**Dependence of the lattice parameter b of K2Sn2Se5 (C2/c) on pressure**

We sought the pressure at which the lattice parameter b of K2Sn2Se5 (C2/c) reaches 7.63 Å, within 0.03 Å, using r2SCAN calculations in VASP. The accessible settings are restricted to 0, 1.5, 3 and 4.5 GPa.

At 3 GPa, the first calculation gave 7.77 Å. So far the result is too high. It is known that pressure usually shortens the lattice parameters. The search therefore moves to 4.5 GPa. There the value is 7.63 Å. This meets the tolerance. In total, the search required two runs.